Using SIESTA with PBEsol, effective electron mass is calculated candidate by candidate to find which of 11 crystals of space group Cm reaches 2.08 mₑ within 0.08 mₑ. The structures used here come from relaxations with r2SCAN.

Earlier calculations give the band gap of each candidate, as listed below.

```
candidate    band gap (eV)
AlGa7N8                2.2
NbGa2SbO8              2.3
MgGe2SnN4              0.8
NbAl2SbO8              2.8
AlGa3InN5              0.8
Sc2SiGeO7              4.4
Sc2NbSbO8              3.0
NbIn2SbO8              1.7
ScAlGaIn3N6            1.1
Li4Nb4SO7              1.3
Y3AlInN5               1.1
```

Among crystals of space group Cm, a larger band gap has mostly gone with a larger effective electron mass in earlier results. The choice of candidates follows this trend.

The calculation for AlGa7N8 comes first and returns 0.19 mₑ. Next is Sc2SiGeO7, whose band gap of 4.4 eV is larger. Its result is 2.15 mₑ. Since this agrees with the target of 2.08 mₑ, the search ends with this crystal.